Search over biaxial strain in the (10-10) plane for MgTe (wurtzite): the minimum direct gap should come to 3.4 eV within 0.1 eV. Calculations: G0W0@PBE, ABINIT 10.8.3. The crystal structures had been relaxed with PBEsol before these calculations. The available settings are 0, +1.5, +3 and +4.5 %, and no runs can be made at other values.

Initial setting +1.5 % gives 3.6 eV. This is too high, but one point gives no direction. Trying +3 %, which gives 3.4 eV. That lies close enough to the target of 3.4 eV, and the search stops here after two runs.